One candidate at a time, PBE calculations in FLEUR give the effective electron mass of 9 crystals with the antifluorite structure, with the aim of reaching 0.34 mₑ within 0.01 mₑ. Structural relaxation had been done earlier, with PBEsol.

Earlier calculations provide the minimum direct gap for every candidate, as listed in the table.

| candidate | minimum direct gap (eV) |
|---|---|
| Rb2S | 2.56 |
| Na2Te | 2.13 |
| Na2S | 2.54 |
| Na2O | 2.03 |
| K2Te | 2.32 |
| Li2S | 4.38 |
| K2Se | 2.36 |
| Na2Se | 2.10 |
| K2S | 2.72 |

For crystals with the antifluorite structure, earlier results indicate that the minimum direct gap and the effective electron mass tend to rise together: a larger minimum direct gap mostly means a larger effective electron mass. The choice of candidates follows this. K2S is calculated first. Its effective electron mass is 0.36 mₑ. The result is too high. Turning to a smaller minimum direct gap, the next candidate is Rb2S (2.56 eV), which gives 0.34 mₑ. This crystal is the one that was looked for, and the search ends after two runs.